Among 9 crystals that contain aluminium, one with an effective hole mass of 0.16 mₑ, within 0.03 mₑ, was to be found. Candidates were calculated one at a time with PBEsol in GPAW. Listed below is the minimum direct gap of each candidate, taken from earlier calculations.

| candidate | minimum direct gap (eV) |
|---|---|
| Al2AsP (Cc) | 1.33 |
| BaHfAl2O6 (I-42m) | 3.34 |
| Al2BiSb (R3m) | 0.48 |
| AlBSbAs (R3m) | 1.16 |
| Al5InSb4As2 (P3m1) | 0.34 |
| Al2GeSe (I-42d) | 1.30 |
| Al3InHg2Se8 (C2) | 1.26 |
| Al5InSb6 (Pm) | 1.05 |
| ScAlP2 (P-4m2) | 1.25 |

In the search, use was made of earlier results for crystals that contain aluminium, which show that a larger effective hole mass is mostly found together with a larger minimum direct gap.

First, Al3InHg2Se8 was calculated, with a result of 0.30 mₑ. Too high a result was obtained, and the next candidate, Al5InSb6, was picked for its smaller minimum direct gap of 1.05 eV. Its result is 0.16 mₑ. This agrees with the target of 0.16 mₑ within the tolerance, and the search was concluded with this crystal. In total, two runs were made.